## Selecting from crystals that contain fluorine by mean nearest-neighbour distance

The aim is to find, among 8 crystals that contain fluorine, a crystal whose mean nearest-neighbour distance is 2.2125 Å within 0.0500 Å. Each candidate is calculated in turn with rVV10 in the unnamed code.

Each candidate comes with a known mean atomic mass:

| candidate | structure | mean atomic mass (u) |
|---|---|---|
| AsNF2 | Cmc2_1 | 32 |
| CsF | rock salt | 76 |
| CsLiZnF4 | P4/mmm | 40 |
| HgH4C3NF2 | P-1 | 27 |
| AuF2 | Pbca | 78 |
| CaCdPF | P4/nmm | 51 |
| PbH22C16Br6N2F2 | P-1 | 20 |
| PH20C20S12O4F6 | P-1 | 14 |

Among crystals that contain fluorine, a higher mean atomic mass mostly goes with a larger mean nearest-neighbour distance, according to earlier results. The choice of candidate follows this. Calculated first, CaCdPF gives a mean nearest-neighbour distance of 2.5547 Å. Too high, so the search moves to a lower mean atomic mass. AsNF2, at 32 u, gives 1.7461 Å. Linear estimate from the last two results: a mean atomic mass of about 43 u. The closest remaining candidate is CsLiZnF4, at 40 u, giving 2.1863 Å. Its result matches the target of 2.2125 Å within the tolerance, and the search stops after three runs.